## Screening of films with (100) faces for ionisation energy

The task is to identify which of 11 films with (100) faces has an ionisation energy of 6.859 eV, within 0.100 eV. The ionisation energy is calculated for one candidate at a time with revPBE in SIESTA. All crystal structures had been relaxed with PBE before the present calculations were made.

The following table summarises the band gap of the candidates, taken from earlier calculations.

<table>
<tr><th>candidate</th><th>crystal structure</th><th>film</th><th>band gap (eV)</th></tr>
<tr><td>SiGeO4(100)</td><td>Cmmm</td><td>6.1 Å</td><td>3.017</td></tr>
<tr><td>Ga5Sb4As(100)</td><td>I-4m2</td><td>8.7 Å</td><td>0.570</td></tr>
<tr><td>Mn2HgS3(100)</td><td>Imm2</td><td>8.1 Å</td><td>0.350</td></tr>
<tr><td>Zn2CdSeS2(100)</td><td>Imm2</td><td>6.0 Å</td><td>2.248</td></tr>
<tr><td>Al2GaAs3(100)</td><td>I-4m2</td><td>4.1 Å</td><td>1.909</td></tr>
<tr><td>TaVO5(100)</td><td>Pmn2_1</td><td>9.4 Å</td><td>1.554</td></tr>
<tr><td>NbAlO4(100)</td><td>C2/m</td><td>5.8 Å</td><td>3.486</td></tr>
<tr><td>SiGeN2O(100)</td><td>P2_1</td><td>14.5 Å</td><td>2.970</td></tr>
<tr><td>AlGaO3(100)</td><td>C2/m</td><td>20.9 Å</td><td>2.739</td></tr>
<tr><td>Al4GaAs2P3(100)</td><td>Imm2</td><td>5.9 Å</td><td>0.406</td></tr>
<tr><td>SrZrTiPbO6(100)</td><td>I-4</td><td>5.7 Å</td><td>3.272</td></tr>
</table>

Previous results for films with (100) faces suggest that a larger band gap is mostly accompanied by a higher ionisation energy. The next candidate is chosen on this basis.

The initial candidate is NbAlO4(100), which gives 7.323 eV. With the result too high, a candidate with a smaller band gap is selected, namely SiGeO4(100) at 3.017 eV. It yields 7.972 eV. The result for SiGeO4(100) moved away from the target, contrary to the rule of thumb. This indicates that the band gap is not the sole factor. The search continues. With the result too high, a candidate with a smaller band gap is selected, namely Al2GaAs3(100) at 1.909 eV. It yields 5.294 eV. The linear estimate based on the last two results corresponds to a band gap of approximately 2.557 eV. The next candidate is therefore AlGaO3(100), with 2.739 eV, which gives 6.840 eV. The crystal sought has thus been found after four runs.